We want to find the share of Cd replaced by Zn at which the Debye temperature of Cd4Te2SeS (Amm2) reaches 216 K, within 3 K. To answer this, we run calculations with SevenNet-l3i5 in SevenNet 0.13.0. For this question, the available settings are 0, 25, 50, 75 and 100 %, and we cannot compute any values in between.

The first run, at 75 %, gives 210 K. The value lies below the target. Since a single run does not tell us the direction, we try 25 % next and obtain 179 K.

The last step goes in the wrong direction, so we try 100 %, on the other side. This gives 227 K. The search ends here without a setting that works. Between 75 % and 100 % the result crosses 216 K, but both values fall outside the tolerance. Of the two, 75 % comes closest with 210 K. A straight line between them hits the target at roughly 84 %.